## Finding the pressure at which NbC (rock salt) reaches a given Fermi velocity

Search for the pressure that brings the Fermi velocity of NbC (rock salt) to 8.364 ×10⁵ m/s, within 0.006 ×10⁵ m/s, using PBEsol calculations in CP2K. Only 0, 2, 4 and 6 GPa can be run, and nothing else is available.

The first calculation, at 0 GPa, comes out at 8.323 ×10⁵ m/s. A value below the target at the end of the range leaves only one direction open. The run with 4 GPa comes next and gives 8.407 ×10⁵ m/s. From a linear estimate the target lies at about 2.0 GPa. The run at 2 GPa, as near as is available, gives 8.365 ×10⁵ m/s. Inside the tolerance, so search finished. Total: three runs.

Each of the runs above appears in the following table, in chronological order.

```json
[
  {"pressure (GPa)": 0, "mean Fermi velocity (×10⁵ m/s)": 8.323},
  {"pressure (GPa)": 4, "mean Fermi velocity (×10⁵ m/s)": 8.407},
  {"pressure (GPa)": 2, "mean Fermi velocity (×10⁵ m/s)": 8.365}
]
```